Looking for the strain along [001] under uniaxial stress that puts the transverse strain of SnO (Pmn2_1) at 0.224 % to within 0.020 %, using PBE+D3(BJ) calculations in GPAW 26.7.0. The available settings are limited to -1, -0.5, +0.5 and +1 %, and the answer must be sought among these.

We started at -0.5 % and got 0.126 %. With the value too low and knowing that a crystal that is stretched in one direction usually shrinks across it, we step over to -1 %. That run gives 0.235 %.

That is within the tolerance, so the search stops here after two runs. By interpolation between runs, 0.224 % exactly would sit at about -0.950 %.